8 crystals that contain oxygen are candidates. Goal: band gap 3.358 eV within 0.200 eV. The band gap of each is computed in turn with RPBE in GPAW 26.7.0. Candidates, with mean atomic mass as already known:

| candidate | structure | mean atomic mass (u) |
|---|---|---|
| K2TaNbO6 | Fm-3m | 44.8 |
| Ba2SnPbO6 | Fm-3m | 69.7 |
| ScBO3 | R-3c | 20.8 |
| TiO2 | P3_221 | 26.6 |
| AgHgO | half-Heusler | 108.2 |
| GeSnO4 | Cmmm | 42.6 |
| TiO2 | P3_121 | 26.6 |
| ZrHf3O8 | P-4m2 | 62.9 |

The choice relies on earlier results for crystals that contain oxygen: where the mean atomic mass is higher, the band gap is mostly smaller. The first candidate is GeSnO4, with a band gap of 0.556 eV. Below target. ScBO3, whose mean atomic mass is lower at 20.8 u, gives 4.125 eV. A candidate with a higher mean atomic mass should bring the value down. The next one is TiO2 (P3_221), whose mean atomic mass is 26.6 u, and it gives 3.307 eV. This crystal is the one sought. Search complete.